Finding the right shear modulus among crystals that contain manganese

To find which of 13 crystals that contain manganese reached a shear modulus of 63.20 GPa, within 3.00 GPa, candidates were calculated singly with MACE-MPA-0 in MACE 0.3.16. Previous calculations supplied the starting point, namely the volume per atom of each candidate, listed here.

| candidate | volume per atom (Å³) |
|---|---|
| Mn3Cu3Sn2 (P-3m1) | 14.6 |
| ZrMnF6 (Fm-3m) | 18.3 |
| Mg7Mn (Fm-3m) | 21.5 |
| Mn2Fe3CoNi4 (P4mm) | 11.5 |
| MnSnO3 (R3c) | 12.4 |
| TaMn2B6 (P6/mmm) | 8.1 |
| Mn3NiTe4 (C2/m) | 22.0 |
| MnFeNi5Pd (P4/mmm) | 12.0 |
| MnNi2Pt (Pmmm) | 12.9 |
| MnFeNiPt (R3m) | 12.9 |
| Mn2CuAuSb2 (Cm) | 20.8 |
| MnCdS2 (R-3m) | 19.4 |
| MnFePd2 (Pmmm) | 14.5 |

This rule held for crystals that contain manganese in earlier results: those with a larger volume per atom mostly had a lower shear modulus. It shaped the order of the search. The search began with MnSnO3, which gave 66.79 GPa. That was too high, so the next candidate had a larger volume per atom: MnNi2Pt, with 12.9 Å³. It gave 81.15 GPa. The result for MnNi2Pt moved away from the target, against the rule of thumb, so the volume per atom was not all that counted. The search went on. Since the value was above the target, Mn3Cu3Sn2 was tried next, with a larger volume per atom of 14.6 Å³. The result was 37.20 GPa. The value was too low, pointing to a smaller volume per atom. The next candidate, MnFePd2 with 14.5 Å³, gave 63.79 GPa. The match was close enough to 63.20 GPa, and the search among the crystals ended with this one.